The question is: what strain along [001] under uniaxial stress brings the minimum direct gap of BaSrTi2O6 (Pmm2) to 2.157 eV, to within 0.010 eV? The calculations use PBEsol in SIESTA. The crystal structures were relaxed beforehand with a different method, r2SCAN. Runs can be done at 0, +0.8, +1.6 and +2.4 %, and at no other setting.

The first setting tried is 0 %, which gives 2.076 eV.

The result of the first run, made at the edge of the range of settings, was below the target. This leaves settings on one side only. Of these, +1.6 % is run next, with the result 2.236 eV.

A linear estimate from the last two runs puts the target near +0.81 %. We use the closest available setting, +0.8 %. It gives 2.152 eV.

The value is close enough to the target of 2.157 eV, so no further run is needed.